On the minimum direct gap of crystals of space group I-4m2 and the choice of a crystal with a set value

Which of 10 crystals of space group I-4m2 comes to a minimum direct gap of 0.5 eV, within 0.1 eV, was determined through successive PBE calculations in Quantum ESPRESSO, one candidate per run. The underlying structures are those obtained from an earlier relaxation with LDA.

The candidates are listed below together with their known mean atomic masses.

| candidate | mean atomic mass (u) |
|---|---|
| LiLaSb2O7 | 45.6 |
| ZrHfSiGeO8 | 41.5 |
| AlIn6P7 | 66.6 |
| Mg2CdHg2S5 | 72.2 |
| HfSiGeSnO8 | 43.8 |
| Mg2CdHg2Te5 | 120.0 |
| TiSnO4 | 38.4 |
| HfSiO4 | 45.1 |
| Ga5As3P2 | 63.5 |
| Mg2CdHg2Se5 | 95.7 |

The choice was guided by earlier results for crystals of space group I-4m2, in which a higher mean atomic mass usually accompanied a smaller minimum direct gap. The initial candidate, HfSiGeSnO8, has a calculated minimum direct gap of 2.6 eV. As the value is above the target, Mg2CdHg2S5 is chosen next for its higher mean atomic mass of 72.2 u, and it gives 1.0 eV. Since the value exceeds the target, the next candidate is Mg2CdHg2Se5, whose mean atomic mass is higher at 95.7 u. Its result is 0.5 eV. This crystal is therefore the one that was sought, and the search ended there.